# Searching among crystals of space group Cm for a wanted maximum zone-centre phonon frequency without LO shift

There are 11 crystals of space group Cm to choose from. The target is a maximum zone-centre phonon frequency without LO shift of 2518 cm⁻¹, with a tolerance of 30 cm⁻¹. The candidates are calculated one after another with SevenNet-l3i5+D3(BJ) in SevenNet 0.13.0. For each candidate, the mean nearest-neighbour distance is already known from earlier work. The table shows these values.

| candidate | mean nearest-neighbour distance (Å) |
|---|---|
| Sc2AlGaO6 | 1.94 |
| Y2HfTiO7 | 1.95 |
| Zn3CdHg2S6 | 2.40 |
| Ti2SnPb3O9 | 2.05 |
| MgSiO3 | 1.74 |
| MgCd2HgSe4 | 2.61 |
| KPH2SeO3 | 1.53 |
| Ta3Nb3Br16 | 2.62 |
| Sc2AlGaSe6 | 2.53 |
| Sc2AlGaS6 | 2.38 |
| Mo4Te3SeS4 | 2.50 |

The choice of candidate follows earlier results. For crystals of space group Cm, the maximum zone-centre phonon frequency without LO shift mostly falls as the mean nearest-neighbour distance rises.

The first candidate is MgSiO3. Its maximum zone-centre phonon frequency without LO shift comes out as 942 cm⁻¹.

The result falls short of the target. The next crystal needs a smaller mean nearest-neighbour distance. KPH2SeO3 fits this with 1.53 Å. Its result is 2503 cm⁻¹.

This crystal meets the target. No further candidates need to be checked.